Locating the share of P replaced by Sb at which NaMgP (P6_3mc) reaches a target lattice parameter b

NaMgP (P6_3mc): the share of P replaced by Sb is sought at which the lattice parameter b equals 7.810 Å within 0.040 Å. Runs use r2SCAN in GPAW. The available settings are limited to 0, 25, 50, 75 and 100 %.

The search begins at 75 %, with a result of 8.034 Å. The result exceeds the target, but one point does not fix the direction. Second run at 100 %: 8.236 Å. From a straight line through the two latest results, the target is expected near 47 %. At 50 %, the nearest setting available, the result is 7.828 Å. This is within tolerance. The search ends.